The aim is the share of B replaced by C at which Nb3B2 (P4/mbm) has a bulk modulus of 230.21 GPa (tolerance 2.00 GPa). Runs were done with PET-OMAD-S in UPET 0.3.1. The setting can only take the values 25, 50, 75 and 100 %.

I began at 75 % and got 253.15 GPa. That is too high, and one run does not show which direction helps, so I ran 50 % as well: 242.85 GPa. Fitting a line through the last two results puts the target near 19 %. I ran the nearest setting, 25 %: 230.07 GPa. Within tolerance. The answer is 25 %, with 230.07 GPa (three runs in total).